### Search over biaxial strain in the (001) plane for a chosen mean nearest-neighbour distance of HgSnH2O4 (Pmc2_1)

The question for this entry: at which biaxial strain in the (001) plane does the mean nearest-neighbour distance of HgSnH2O4 (Pmc2_1) reach 1.4354 Å, within 0.0007 Å? We answer it with r2SCAN calculations in VASP. Calculations can be done at -1, 0, +1 and +2 %, and at no other setting.

A first calculation at 0 % yields 1.4386 Å. The current result is too high. It helps to recall that stretching a crystal usually moves its atoms apart. Following that, we moved to −1 %, with a result of 1.4350 Å. That is within the tolerance, so the search ends here. For exactly 1.4354 Å, interpolation between the runs gives about −0.89 %.